The question addressed is which share of W replaced by Ta brings the mean nearest-neighbour distance of W (bcc) to 2.7574 Å, within 0.0050 Å. Answers are obtained from PBEsol calculations carried out in VASP 6.6.1. Calculations are available only at the following settings: 0, 25, 50, 75 and 100 %.

Starting at 100 %, one obtains 2.8420 Å.

The initial calculation was made at an extreme setting and produced a value above the target. This leaves only settings on one side, and the search proceeds to 75 %, for which the result is 2.8095 Å.

Drawing a straight line through the two most recent points, one expects the target at roughly 35 %. The run at 25 %, the nearest available setting, gives 2.7546 Å.

At 25 % the value of 2.7546 Å meets the target, and the search concludes after three runs.

The table that follows lists each of the runs described above, ordered as they were performed.

| share replaced (%) | mean nearest-neighbour distance (Å) |
|---|---|
| 100 | 2.8420 |
| 75 | 2.8095 |
| 25 | 2.7546 |